### A worked example: setting the lattice parameter c of Al2GaSbAs2 (I-4m2) through the pressure

We wish to determine the pressure that brings the lattice parameter c of Al2GaSbAs2 (I-4m2) to 17.210 Å, to within 0.020 Å. The calculations are made in VASP with PBE. In the present case, a calculation can be run at 0, 2, 4 and 6 GPa only.

We begin at 0 GPa and obtain 17.708 Å.

Our result is too high, and we use what is known to decide the next step. As pressure usually shortens the lattice parameters, the appropriate setting is 2 GPa. With it we obtain 17.522 Å.

The last two runs define a straight line, which crosses the target at approximately 5.4 GPa. At the nearest available setting, 6 GPa, we obtain 17.218 Å.

This is within the tolerance of the target, so the search ends here after three runs.